## Target minimum direct gap of GaInO3 (P6_3/mmc): determination of the strain along [0001] under uniaxial stress

At which strain along [0001] under uniaxial stress does the minimum direct gap of GaInO3 (P6_3/mmc) reach 1.81 eV, within 0.01 eV? Calculations with LDA in Quantum ESPRESSO 7.5 answer this. Geometries come from a prior relaxation with PBEsol. The choice of setting is restricted to -1.5, 0, +1.5 and +3 %.

A first run at 0 % yields 1.76 eV. Since the result is too low and the direction is not yet known, a second run at −1.5 % follows, giving 1.81 eV. This meets the target within the tolerance, and no further runs are needed.